This section searches 11 crystals of space group C2/m for one whose formation energy equals -1.41 eV/atom, allowing a deviation of 0.09 eV/atom. Each candidate is calculated separately in SevenNet 0.13.0 with SevenNet-0. Values of the mean nearest-neighbour distance, obtained in earlier calculations, are available for all candidates and are given below.

```
candidate  mean nearest-neighbour distance (Å)
Sc2Sn2O7                                 1.991
Ni3Bi2S2                                 2.335
Ti3SiO8                                  1.865
Sc4AlInN6                                2.179
K2AuF4                                   2.342
Al5Ga                                    2.831
TaCd2N3                                  2.185
Sn2OF5                                   2.038
ZnGeO3                                   1.823
GeSnO4                                   1.799
Ca2TaN3                                  2.222
```

In selecting candidates, use is made of the observation, based on earlier results for crystals of space group C2/m, that a larger mean nearest-neighbour distance is mostly associated with a higher formation energy. For Ti3SiO8, the first crystal considered, the formation energy comes out as -2.92 eV/atom. Since the result falls short of the target, the next candidate is chosen with a larger mean nearest-neighbour distance. This is Ni3Bi2S2, with a mean nearest-neighbour distance of 2.335 Å, and its calculation yields -0.31 eV/atom. Drawing a straight line through the two most recent results, the target corresponds to a mean nearest-neighbour distance of roughly 2.137 Å. Among the candidates left, Sc4AlInN6, with 2.179 Å, lies closest, and its calculation gives -1.44 eV/atom. The deviation from the target lies within the tolerance. This crystal is accordingly the one sought, found after three runs.